We want the pressure at which WGeO5 (I4mm) has a lattice parameter c of 8.7921 Å, give or take 0.0100 Å. The runs below use PBE in CP2K. The settings available are 0, 1.5, 3, 4.5 and 6 GPa. No other values can be run.

I started at 0 GPa, which gives 8.8617 Å. The value so far is too high. Since pressure usually shortens the lattice parameters, the next setting to try is 3 GPa, and that gives 8.7221 Å. Fitting a straight line to the last two runs suggests 1.5 GPa. The closest setting on offer is 1.5 GPa, and the result is 8.7915 Å. That meets the target within the tolerance, and the search ends here.